PET-OMat-S calculations in UPET 0.3.1 locate the biaxial strain in the (100) plane that gives Hf3TiN4 (P2_1/m) a strain normal to the plane of -0.93 %, within 0.20 %. The available runs cover -2.4, -1.2, +1.2 and +2.4 % and no settings in between.

Starting at -1.2 %, the result is 0.90 %. The current result is too high, and a crystal that is stretched in a plane usually gets thinner across it. The search therefore tries +1.2 % next and obtains -0.85 %. That result meets the tolerance, and the search ends after two runs.